This search finds the shear strain ε_xz for which the energy above the undeformed crystal of AlN (wurtzite) equals 5.6 meV/atom within 0.3 meV/atom. Calculations: PBEsol, the unnamed code. Calculations exist for +0.33, +0.67, +1, +1.33, +1.67 and +2 % and for no other settings.

We start at +0.67 %. The result is 0.6 meV/atom. The current value is too low, and the energy rises as the crystal is deformed further. We therefore try +1.33 % and get 2.6 meV/atom. Still short of the target. We go on to +1.67 %, which gives 4.0 meV/atom. The value moved toward the target but stopped short. At +2 %, further on, it is 5.8 meV/atom. That is close enough to 5.6 meV/atom. The search stops after four runs.